# Finding the pressure that gives MgIrAs2 (R3m) a target change in volume per atom

The goal is a change in volume per atom of -6.641 %, within 0.200 %, for MgIrAs2 (R3m), and the setting we vary is the pressure. All runs use PET-MAD-S 1.6 in UPET 0.3.1. Runs are only possible at the following settings: 1.5, 3, 4.5 and 6 GPa.

The search begins at 4.5 GPa, where the value is -5.282 %. That is above the target. To see which way the value moves, we also ran at 3 GPa and obtained -3.621 %. Drawing a straight line through the last two results puts the target near 5.7 GPa, so we run at 6 GPa, the closest setting available, and get -6.707 %. That is close enough to the target of -6.641 %, and no further runs are needed.